### Choosing among crystals of three elements to match a set minimum direct gap

The question here is which of 11 crystals of three elements has a minimum direct gap of 1.091 eV, to within 0.090 eV. We calculate the minimum direct gap for one candidate at a time with r2SCAN in GPAW.

The following table lists the candidates together with their mean atomic mass, known beforehand.

```
candidate,structure,mean atomic mass (u)
Zr3SiO8,Pmmm,35.8
MgSb2C2,P-3m1,58.4
Au3AsS3,R3m,108.9
MgZn2Se3,P-3m1,65.3
Hf2GeO6,P-3m1,58.4
Li3PS4,I-42m,22.5
BaTiO3,cubic perovskite,46.6
Al2SiO5,Cmcm,20.3
Cd4SeS3,Pm,78.1
Ba3WS6,Fm-3m,78.8
K4PbTe3,I4/mcm,93.3
```

In earlier work on crystals of three elements, the minimum direct gap has generally been smaller where the mean atomic mass is higher, so we pick candidates with that in mind.

1. For K4PbTe3, the first candidate, the calculated minimum direct gap is 1.349 eV.
2. Too high, then, so we look for a higher mean atomic mass and pick Au3AsS3 (108.9 u). The result is 1.058 eV.

This crystal is the one sought, which ends the search after two runs.